We seek the pressure at which CaSe (rock salt) has a linear thermal expansion coefficient at 300 K of 12.47 ×10⁻⁶/K, to within 0.20 ×10⁻⁶/K. The linear thermal expansion coefficient at 300 K is calculated with PBEsol using VASP. Consider only 0, 1, 2 and 4 GPa, since runs at any other setting are not possible here.

The first run, at 0 GPa, gives 14.62 ×10⁻⁶/K. The first value is too high, and it was obtained at an end of the range. Only one direction is left. Setting 1 GPa gives 13.44 ×10⁻⁶/K. A straight line through the last two runs reaches the target at about 1.8 GPa. The nearest available setting is 2 GPa, which gives 12.45 ×10⁻⁶/K. Since this agrees with the target 12.47 ×10⁻⁶/K within the tolerance, the search stops here.